# Worked example: tuning the volume per atom of ZnS (zinc blende) through the strain along [111] under uniaxial stress

The task in this exercise is to find the strain along [111] under uniaxial stress that brings the volume per atom of ZnS (zinc blende) to 19.38 Å³, to within 0.02 Å³, using PBEsol as implemented in VASP 6.6.1. Calculations are available only at the following settings: -2, -1, 0, +1 and +2 %.

We begin at 0 % and obtain 19.24 Å³. Recall that stretching a crystal usually gives it more volume. The value so far being too low, the next run takes +1 %, and the result is 19.34 Å³.

The direction was right, the distance too short. Going on to +2 % yields 19.44 Å³. Since +1 % and +2 % are neighbours and their results straddle 19.38 Å³ without either falling within the tolerance, no available setting fits. The best we can do is +1 %, at 19.34 Å³. Drawing a straight line between the two results, the target is reached at about +1.4 %.

For reference, all runs from this exercise are collected here in the order they were carried out.

```
strain (%)	volume per atom (Å³)
0	19.24
1	19.34
2	19.44
```